A target Debye temperature and where to find it among crystals that contain magnesium

Here 11 crystals that contain magnesium are checked one at a time for a Debye temperature of 149 K, to within 20 K, using PBEsol+D3 in SIESTA. The table below gives the mean atomic mass of each candidate, which is known beforehand.

```
candidate	structure	mean atomic mass (u)
MgO	zinc blende	20
Mg2TeSe	Pmn2_1	64
MgCdSe2	R3m	74
Mg4SeO3	Pm-3m	28
MgHgTeSe	Pmm2	108
MgGeN2	P3m1	31
MgBe2P2	P-3m1	21
MgCdGe2P4	I-4	51
MgCdS2	R3m	50
MgBe2N2	P-3m1	14
MgZnSe2	P3m1	62
```

Among crystals that contain magnesium, a higher mean atomic mass has mostly gone with a lower Debye temperature in earlier results. That guides the choice here.

Candidate one is MgCdSe2, which gives 194 K.

Since the result is too high, we turn to MgHgTeSe, which has a higher mean atomic mass (108 u). It gives 149 K.

That matches 149 K within the tolerance, so this is our crystal.